Target volume per atom for InP (zinc blende): search over the biaxial strain in the (110) plane

At which biaxial strain in the (110) plane does the volume per atom of InP (zinc blende) reach 24.669 Å³, within 0.040 Å³? We answer this with PBEsol calculations in VASP 6.6.1. Only the settings -2.25, -1.5, -0.75 and 0 % can be used.

At 0 %, the first run gives 25.399 Å³. So far the value is too high. We know that stretching a crystal usually gives it more volume. The search therefore moves to -0.75 % and obtains 25.157 Å³.

A straight line through the last two runs reaches the target at about -2.26 %. The nearest available setting is -2.25 %. It gives 24.692 Å³. This lies within the tolerance. The search stops here, after three runs.